This search concerns LaAl2BiO6 (I-42m): which biaxial strain in the (001) plane gives a mean nearest-neighbour distance of 2.0369 Å, within 0.0003 Å? Each run is a PBE calculation in VASP. Only the settings -1.5, -0.75, 0, +0.75 and +1.5 % are available, so the search is limited to these values.

First setting: +1.5 %. Result: 2.0385 Å.

The value so far is too high. Since stretching a crystal usually moves its atoms apart, we move to 0 %, which gives 2.0368 Å.

The value lies within the tolerance of the target, so no further runs are needed.

Interpolated between the results, the setting for exactly 2.0369 Å is about +0.088 %.